This search seeks the pressure for which the lattice parameter a of In3Au3Sb2N2 (P4mm) equals 4.3987 Å within 0.0010 Å. All runs are MACE-MPA-0 calculations in MACE. Only the settings 0, 0.5, 1 and 2 GPa are available for calculation.

A first calculation at 0 GPa gives 4.4052 Å.

The search has so far given a value that is too high. We used the fact that pressure usually shortens the lattice parameters to choose the next setting. That setting is 0.5 GPa. The result is 4.3991 Å.

This result matches the target of 4.3987 Å within the tolerance. The search ends here, after two runs.